Here there are 9 crystals of two elements, and the goal is the one whose maximum zone-centre phonon frequency without LO shift comes to 199.7 cm⁻¹, within 10.0 cm⁻¹. Each candidate is calculated separately with optB88-vdW, using CP2K 2026.2.

To start with, this is the mean nearest-neighbour distance of each candidate from earlier calculations:

| candidate | mean nearest-neighbour distance (Å) |
|---|---|
| SnS2 (P6_3mc) | 2.628 |
| AlIn (R-3m) | 3.198 |
| Ag3P (ReO3 type) | 2.426 |
| Bi2S3 (R-3m) | 2.832 |
| HgTe (P3_221) | 2.807 |
| ZrN (rock salt) | 2.307 |
| GaRu (CsCl type) | 2.632 |
| TiB2 (P6/mmm) | 1.959 |
| GaSb2 (Pa-3) | 2.895 |

So, going by earlier results for crystals of two elements, a larger mean nearest-neighbour distance mostly means a lower maximum zone-centre phonon frequency without LO shift, and that is how the candidate is chosen.

The first candidate is Ag3P, with a maximum zone-centre phonon frequency without LO shift of 342.3 cm⁻¹. The value lies above the target. A crystal with a larger mean nearest-neighbour distance should help, so GaRu (2.632 Å) is next, giving 205.2 cm⁻¹. With that result, close to 199.7 cm⁻¹, this crystal is the one the search was looking for.